Here the question is which of 11 crystals that contain phosphorus has a band gap on the k-point mesh of 2.49 eV, within 0.10 eV. To answer it, I calculate the band gap on the k-point mesh with PBE+U in VASP 6.6.1, one crystal at a time. A gap below 0.1 eV counts as zero. As a guide, here is the known mean atomic mass of each candidate.

```
candidate           mean atomic mass (u)
Eu2Cd2SiP (Pmmn)                    98.0
GdNiP (P6_3/mmc)                    82.3
Fe3PF12 (I4/mmm)                    26.7
MgCr2P4O14 (P-1)                    22.7
Ca2FePO6 (Cmc2_1)                   26.3
GdTmCo12P7 (P-6)                    59.5
Mg2VP2O9 (I4cm)                     21.8
Ni2CuP2O8 (P2_1/c)                  28.5
Li3CrP2O8 (C2/m)                    18.8
RbCoP3O9 (P-6c2)                    27.2
Cr2HgP2O8 (Fddd)                    38.0
```

For crystals that contain phosphorus, earlier results suggest that the band gap on the k-point mesh is mostly smaller where the mean atomic mass is higher. I let this guide the search.

First I calculate GdTmCo12P7, which gives 0.00 eV. The result lies below the target. Next I take Li3CrP2O8, with a lower mean atomic mass of 18.8 u, and obtain 2.57 eV. This is the crystal I was looking for, so the search ends here.